Aim: find the biaxial strain in the (10-10) plane at which the density of HfTiN2 (P-6m2) reaches 9.91 g/cm³, within 0.02 g/cm³. Calculations with PBEsol in VASP answer this. The available settings are -3, -2, -1 and 0 %. No other setting can be run.

The search starts at -2 %. The result is 10.21 g/cm³.
The value is too high. We know that stretching a crystal usually lowers its density. So we move to 0 %. The result is 9.91 g/cm³.
This matches 9.91 g/cm³ within the tolerance. The search stops after two runs.